What biaxial strain in the (111) plane puts the phonon-limited electron mobility at 300 K normal to the strained plane of SrTe (rock salt) at 67 cm²/(V s)? Within 1 cm²/(V s) is good enough. We try settings one by one with PBEsol in Quantum ESPRESSO 7.5. For the mobility, the bands were fitted to HSE06 in VASP, and the electron–phonon couplings come from a GGA in Quantum ESPRESSO. We can't pick any setting we like. We can run at 0, +1.2, +2.4 and +3.6 %, and only there.

The first run is at 0 %, and it gives 71 cm²/(V s).

The first run used the extreme setting. Its value came out too high. That leaves one direction. We try +2.4 % and get 64 cm²/(V s).

The straight line through the last two results reaches the target near +1.4 %. So next is +1.2 %, the closest we have. That gives 67 cm²/(V s).

That is inside the tolerance. We end the search after three runs.